Using VASP with LDA, we search for the pressure at which the minimum direct gap of Sr2HfTiO6 (P4/mmm) equals 2.544 eV within 0.006 eV. Calculations can only be run at the following settings: 0, 4, 8 and 12 GPa.

The first calculation is made at 0 GPa and gives 2.500 eV. At the extreme setting the value is too low. With no setting further out to try, the search has to continue on the opposite side, and 8 GPa is the next candidate. Its result is 2.590 eV. A linear estimate from the last two runs puts the target at about 3.9 GPa. The nearest setting we can use is 4 GPa, giving 2.547 eV. As this falls within the tolerance, we stop the search, having made three runs in total.